We search 11 crystals of two elements for a density of 7.2 g/cm³ within 0.2 g/cm³. The density of each candidate is calculated separately with r2SCAN in the unnamed code. The mean atomic mass of each candidate is already known and is listed below.

```
candidate  structure  mean atomic mass (u)
GeO2            Pa-3                  34.9
InSb          P4/mmm                 118.3
BP         NiAs type                  20.9
In2Pt         I4/mcm                 141.6
Ge3Sn           P2/m                  84.1
Al5W          P6_322                  53.1
KI         rock salt                  83.0
Si3Sn         P2_1/m                  50.7
AuI         wurtzite                 161.9
ScGe            Cmcm                  58.8
TiNb       CsCl type                  70.4
```

Among crystals of two elements, a higher mean atomic mass mostly goes with a higher density. This is known from earlier results. We use it to choose the next candidate. Starting with In2Pt, the result is 11.5 g/cm³. Too high a result calls for a lower mean atomic mass. The candidate ScGe, at 58.8 u, gives 5.1 g/cm³. From a straight line through the last two results, the target lies at a mean atomic mass of about 86.0 u. The next candidate is Ge3Sn, with 84.1 u. Its result is 5.4 g/cm³. The result is below the target. A higher mean atomic mass is chosen next: InSb, with 118.3 u, which gives 7.2 g/cm³. The crystal therefore meets the target. No further candidates were examined.